**Search for a target bulk modulus among crystals of three elements**

Among 11 crystals of three elements, a crystal is sought whose bulk modulus equals 132 GPa, within 7 GPa. Each candidate is calculated in turn with PET-OMAD-S in UPET 0.3.1.

Each candidate's mean nearest-neighbour distance, from earlier calculations, appears in the table below.

```
candidate,mean nearest-neighbour distance (Å)
AlCuAg (C2/m),2.63
Sc5InN6 (P-3m1),2.24
Ga4In3Sb7 (R3m),2.69
NaLi3Br4 (Pm-3m),2.79
RbK3Cl4 (Pm-3m),3.17
KNa3O2 (Pn-3m),2.51
Ga2InAs3 (P3m1),2.48
AlCu6Ge (Pmm2),2.55
Ga2In5P7 (R3m),2.47
K5Na3S4 (P-43m),3.04
TaSiC2 (R3m),1.96
```

For crystals of three elements, earlier results indicate that the bulk modulus is mostly lower where the mean nearest-neighbour distance is larger. This trend guides the choice. First in line is RbK3Cl4. Its calculated bulk modulus is 18 GPa. Too low a result leads to AlCuAg, a candidate with a smaller mean nearest-neighbour distance (2.63 Å). The calculation gives 117 GPa. Joining the last two results by a straight line gives a mean nearest-neighbour distance of roughly 2.55 Å for the target. With a mean nearest-neighbour distance of 2.55 Å, AlCu6Ge is the closest of those left, and its result is 132 GPa. This crystal is therefore the one sought, and the search ends.